# Finding the biaxial strain in the (010) plane at which AlGa5As3P3 (Pm) has the desired volume per atom

The task is to find the biaxial strain in the (010) plane that gives AlGa5As3P3 (Pm) a volume per atom of 22.80 Å³ within 0.08 Å³. Each run is a PBE calculation in VASP. The set of possible settings is fixed: 0, +1.2, +2.4 and +3.6 %.

I started at 0 %, which gives 22.22 Å³. So far the value is too low. The next setting follows from the fact that stretching a crystal usually gives it more volume, which points to +1.2 %. Its result is 22.62 Å³. The change was in the right direction but fell short, so I continued to +2.4 %, which gives 23.04 Å³. Neither +1.2 % nor +2.4 % gets within the tolerance of the target value 22.80 Å³, although the target lies between their results and no setting lies between them. +1.2 % is nearer, at 22.62 Å³. Linear interpolation between the two gives about +1.7 %.